# Screening crystals of space group P-3m1 for a target transverse speed of sound

Which of 14 crystals of space group P-3m1 reaches a transverse speed of sound of 4.74 km/s, within 0.10 km/s? To answer this, I computed the transverse speed of sound of one candidate at a time with PBEsol in VASP.

The following table gives the previously calculated volume per atom for each candidate.

```
candidate   volume per atom (Å³)
KTlCl2                    31.152
TaNb2C3                   10.992
MgPb2Se3                  25.723
CrMoC2                     9.252
Ba2SnS3                   29.155
YIn5N6                    12.855
ZrNb2MoN4                 10.754
CaCd2As2                  23.517
Cs3P2Cl9                  28.709
Al3RhRu2                  13.134
Al3Pd2                    15.780
Sr3SeS2                   27.722
InAuPd2                   16.705
BaCaLi2As2                22.908
```

The choice of candidates was guided by earlier results for crystals of space group P-3m1, in which a larger volume per atom was mostly accompanied by a lower transverse speed of sound.

The first candidate was Sr3SeS2, for which I obtained a transverse speed of sound of 2.84 km/s.

With the result too low, I selected InAuPd2, which has a smaller volume per atom of 16.705 Å³. It yielded 1.58 km/s.

The result for InAuPd2 moved away from the target, contrary to the rule of thumb, so the volume per atom is evidently not all that matters. I continued the search nonetheless. With the result too low, I selected CrMoC2, which has a smaller volume per atom of 9.252 Å³. It yielded 5.60 km/s.

Drawing a straight line through the two most recent points, I expect the target at a volume per atom of roughly 10.846 Å³. I therefore calculated ZrNb2MoN4, whose volume per atom of 10.754 Å³ is the closest left, and obtained 4.83 km/s.

The crystal thus meets the criterion, and the search was complete after four runs.